The minimum direct gap should be 3.5 eV, within 0.1 eV. Candidates: 9 crystals of three elements, calculated in turn with HSEsol in VASP. Structures were relaxed beforehand with PBEsol. Already available for all candidates is the mean atomic mass:

```
candidate              mean atomic mass (u)
KGaSe2 (I-42d)                        66.69
In4BrCl3 (P4/mmm)                     80.69
Sc5InN6 (P2/m)                        35.30
AlInAs2 (P-4m2)                       72.91
ScAlN2 (P-4m2)                        24.99
ScNbO4 (P2/c)                         33.64
NbCoSi (half-Heusler)                 59.97
Ti3SiGe4 (P-43m)                      57.78
MgZn2S3 (R3m)                         41.87
```

In earlier results for crystals of three elements, mean atomic mass and minimum direct gap mostly move in opposite directions: a higher mean atomic mass goes with a smaller minimum direct gap. The next candidate is chosen on that basis. First candidate: AlInAs2, minimum direct gap 1.5 eV. Too low, so a crystal with a lower mean atomic mass is next: MgZn2S3 (mean atomic mass 41.87 u). It gives 3.5 eV. This crystal meets the target within the tolerance. The search stops here.